For AlAs (zinc blende), the aim was to find the biaxial strain in the (001) plane at which the c-axis lattice thermal conductivity at 300 K reaches 71 W/(m K), to within 1 W/(m K). The calculations were made with PBEsol in GPAW. The calculations can only be carried out at -1.5, -0.75, +0.75 and +1.5 %, so the answer is limited to these settings.

The calculation at -0.75 %, the first of the series, gave 78 W/(m K). This value is too high. As one run does not show which way to go, I tried +1.5 % next, which gave 71 W/(m K). As this is within the tolerance, no further runs were needed. The search took two runs in total.